**Si3Ge3N8 (R-3m): setting the band gap by share of Ge replaced by Zr**

For Si3Ge3N8 (R-3m), we search for the share of Ge replaced by Zr that gives a band gap of 1.66 eV, with a tolerance of 0.10 eV. The calculations use rSCAN in VASP. The geometries come from an earlier relaxation with PBE. You can pick from 0, 33.3, 66.7 and 100 %, and no other settings are possible for the runs.

The first setting is 0 %, which gives 2.12 eV. The first run used the setting at one end of the range, and its result was already too high. That leaves only the settings on one side, so the next run uses 66.7 %, which gives 0.76 eV.

A straight line through the last two runs reaches the target at about 23 %. The nearest setting available is 33.3 %, which gives 1.61 eV. This is within the tolerance of the target, so the search stops here.

Below is the full list of runs, kept in the order in which they were made.

<table>
<tr><th>share replaced (%)</th><th>band gap (eV)</th></tr>
<tr><td>0</td><td>2.12</td></tr>
<tr><td>66.7</td><td>0.76</td></tr>
<tr><td>33.3</td><td>1.61</td></tr>
</table>